A target effective hole mass among crystals that contain calcium

The question is which of 17 crystals that contain calcium has an effective hole mass of 0.331 mₑ to within 0.070 mₑ. The effective hole mass is obtained candidate by candidate from PBE calculations in GPAW 26.7.0. From earlier calculations, the band gap of each candidate is already known, and the values are listed below.

```json
[
  {"candidate": "Sr3CaSe4 (Cmmm)", "band gap (eV)": 2.2},
  {"candidate": "CaF2 (fluorite)", "band gap (eV)": 7.1},
  {"candidate": "SrCaTeS (R3m)", "band gap (eV)": 1.6},
  {"candidate": "CaSc2SnO6 (R-3)", "band gap (eV)": 3.9},
  {"candidate": "CaLu2S4 (spinel)", "band gap (eV)": 2.6},
  {"candidate": "CaLaAlO4 (I4mm)", "band gap (eV)": 3.1},
  {"candidate": "CaGaGeH (P3m1)", "band gap (eV)": 0.5},
  {"candidate": "CaZn2O3 (P3m1)", "band gap (eV)": 1.1},
  {"candidate": "CaHfAl2O6 (R32)", "band gap (eV)": 3.8},
  {"candidate": "Sr2CaO3 (P-3m1)", "band gap (eV)": 3.4},
  {"candidate": "CaMnI2F2 (R-3m)", "band gap (eV)": 1.8},
  {"candidate": "CaO (rock salt)", "band gap (eV)": 3.7},
  {"candidate": "CaCdF4 (P4/mmm)", "band gap (eV)": 4.1},
  {"candidate": "Ca5As3H (P6_3/mcm)", "band gap (eV)": 0.5},
  {"candidate": "CaMgH4 (P2_1/m)", "band gap (eV)": 2.4},
  {"candidate": "CsCa4AsO3 (P-6m2)", "band gap (eV)": 1.4},
  {"candidate": "Ca2VBiO6 (I4/m)", "band gap (eV)": 0.6}
]
```

Since earlier results for crystals that contain calcium show that a larger band gap mostly comes with a larger effective hole mass, we choose the next candidate with this in mind.

1. The first candidate is SrCaTeS, whose effective hole mass comes out at 0.422 mₑ.
2. Since the result is above the target, we turn to a crystal with a smaller band gap, namely CsCa4AsO3 (1.4 eV). It gives 1.978 mₑ.
3. Contrary to the rule of thumb, CsCa4AsO3 takes us further from the target. The band gap evidently does not decide everything, and we go on from here. Since the result is above the target, we turn to a crystal with a smaller band gap, namely CaGaGeH (0.5 eV). It gives 0.141 mₑ.
4. Taking the last two results as points on a straight line places the target at a band gap near 0.6 eV. With 0.6 eV, Ca2VBiO6 is the nearest remaining candidate. It gives 0.301 mₑ.

This is the crystal we were looking for, so the search ends here after four runs.